# Screening of crystals that contain ruthenium for a specified longitudinal speed of sound

Among 12 crystals that contain ruthenium, the crystal with a longitudinal speed of sound of 5.5 km/s, within 0.1 km/s, was searched for by calculating candidates individually with SevenNet-l3i5 in SevenNet 0.13.0.

For each candidate the mean atomic mass is already available, and the values are listed below.

| candidate | structure | mean atomic mass (u) |
|---|---|---|
| BaCu3Ru4O12 | Im-3 | 46.21 |
| PtRhRu2 | I4/mmm | 125.03 |
| Ni5CuRu | P-6m2 | 65.44 |
| RuMoSi | half-Heusler | 75.03 |
| Ru2SiGe | Heusler | 75.71 |
| ScTiRuBiO6 | R3 | 49.89 |
| AlNiRu2 | Heusler | 71.95 |
| IrRuO4 | Cmmm | 59.55 |
| Sc2TaNbRu4 | P4/nmm | 96.01 |
| KAlRu2O6 | Imm2 | 36.42 |
| HfRuSi | half-Heusler | 102.55 |
| BaLaRu2O6 | Fm-3m | 57.44 |

For crystals that contain ruthenium, previous calculations indicate that those with a higher mean atomic mass mostly have a lower longitudinal speed of sound, and the next candidate was chosen on this basis.

The initial candidate was BaCu3Ru4O12, whose longitudinal speed of sound came out at 6.5 km/s.

Since the value was too high, Ru2SiGe was calculated next, its mean atomic mass of 75.71 u being higher. The result was 5.5 km/s.

This crystal thus satisfies the target of 5.5 km/s and concludes the search.